At which biaxial strain in the (010) plane does the band gap of InTlTeSe (Ima2) come to 0.66 eV, within 0.01 eV? Runs with rSCAN in VASP were made to find out. These calculations used structures relaxed previously with PBEsol. Only the settings -2, -1, 0, +1 and +2 % were available for the runs.

A first run at 0 % gave 0.71 eV. Too high so far. One run alone could not show the direction, and a second was made at -1 %, with 0.66 eV. This was within the tolerance, and the search ended after two runs.